For PbS (rock salt), the aim is to locate the share of Pb replaced by Mg at which the transverse speed of sound equals 3.13 km/s within 0.10 km/s. The runs below were done with PBEsol in VASP. Calculations for this entry are available only at 0, 25, 50, 75 and 100 %.

The search begins at 100 %, where the result is 4.52 km/s. Too high at the extreme setting, so the next run moves inward. At 50 % the result is 2.60 km/s. By a linear estimate from the last two runs, the target should lie near 64 %. Using the closest available setting, 75 %, gives 3.19 km/s. This meets the target of 3.13 km/s within the tolerance, and the search is complete.

The runs described above are listed in the table below in the order in which they were made.

| share replaced (%) | transverse speed of sound (km/s) |
|---|---|
| 100 | 4.52 |
| 50 | 2.60 |
| 75 | 3.19 |